Searching among films that contain aluminium for a prescribed electron affinity

The question here is which of 11 films that contain aluminium has an electron affinity of 1.7 eV, within 0.1 eV. The electron affinity is calculated with PBE0@PBE in GPAW, for one candidate at a time. All structures had first been relaxed with PBEsol, and the present calculations were carried out on these relaxed structures.

For each of the candidates, the band gap has been determined in previous calculations. The values are as follows.

\begin{tabular}{lrrr}
\hline
candidate & crystal structure & film & band gap (eV) \\
\hline
AlGaInN3(001) & P2\_1 & 9.8 Å & 3.48 \\
AlGa2AsP2(010) & Imm2 & 3.9 Å & 3.39 \\
AlBN2(11-20) & – & 9 Å, Al at the surface & 4.65 \\
AlBAs2(11-20) & R3m & 5.5 Å & 1.60 \\
Al2GaAs3(11-20) & P3m1 & 8.0 Å & 2.37 \\
Al6SbAsP4(010) & Cm & 17.9 Å & 1.85 \\
Ga3AlN4(11-20) & P3m1 & 7.9 Å & 3.93 \\
GaAlAs2(010) & Pmc2\_1 & 13.8 Å & 2.54 \\
AlTlAsP(11-20) & P3m1 & 8.2 Å & 2.41 \\
LiAlO2(001) & P4\_12\_12 & 14.1 Å & 6.36 \\
AlInS3(11-20) & R3c & 6.3 Å & 2.95 \\
\hline
\end{tabular}

Earlier results for films that contain aluminium show that those with a larger band gap mostly have a smaller electron affinity. This guides the choice among the candidates.

Taking AlBAs2(11-20) as the first candidate, we obtain an electron affinity of 3.4 eV.

Being too high, this points towards a larger band gap. The candidate Ga3AlN4(11-20), with a band gap of 3.93 eV, gives 3.1 eV.

This is too high, so a crystal with a larger band gap comes next: LiAlO2(001), whose band gap is 6.36 eV. It gives 1.7 eV.

This is the crystal that was sought, and the search ends here.